The aim is to find which of 12 crystals that contain zinc has an elastic constant C11 of 66.1 GPa, within 9.0 GPa. The elastic constant C11 is calculated for one candidate at a time with MACE-MPA-0 in MACE 0.3.16.

The table below lists the volume per atom of each candidate as obtained in earlier calculations.

<table>
<tr><th>candidate</th><th>volume per atom (Å³)</th></tr>
<tr><td>Ca8ZnCdO10 (R-3m)</td><td>13.616</td></tr>
<tr><td>ZnSiBi2 (P4/mmm)</td><td>24.290</td></tr>
<tr><td>ZnCo3NiCu3 (P-6m2)</td><td>11.586</td></tr>
<tr><td>Mg4ZnO5 (I4/mmm)</td><td>9.765</td></tr>
<tr><td>LiZn3SbO6 (R-3c)</td><td>12.104</td></tr>
<tr><td>Mg2Zn3CdSe6 (P3m1)</td><td>25.930</td></tr>
<tr><td>ZrZn4Sb2As2 (P4/mmm)</td><td>22.849</td></tr>
<tr><td>Ti2ZnPd (P4/mmm)</td><td>15.750</td></tr>
<tr><td>Ti2ZnCdO6 (R3)</td><td>11.437</td></tr>
<tr><td>Zn4TeSe2S (P3m1)</td><td>24.269</td></tr>
<tr><td>Ca2Zn5Ni5 (P-3m1)</td><td>15.432</td></tr>
<tr><td>Cs2Zn3SeN2 (P6/mmm)</td><td>29.880</td></tr>
</table>

Previous results for crystals that contain zinc show volume per atom and elastic constant C11 varying in opposite directions in most cases, those with a larger volume per atom having a lower elastic constant C11. This was used to direct the search.

Starting with Zn4TeSe2S, the calculated value is 83.9 GPa. To lower the result, a candidate with a larger volume per atom is selected: Mg2Zn3CdSe6 (25.930 Å³), giving 76.5 GPa. A linear estimate from the last two results places the target near a volume per atom of 28.264 Å³. The closest remaining candidate is Cs2Zn3SeN2 (29.880 Å³), which gives 60.0 GPa. This crystal is therefore the one sought.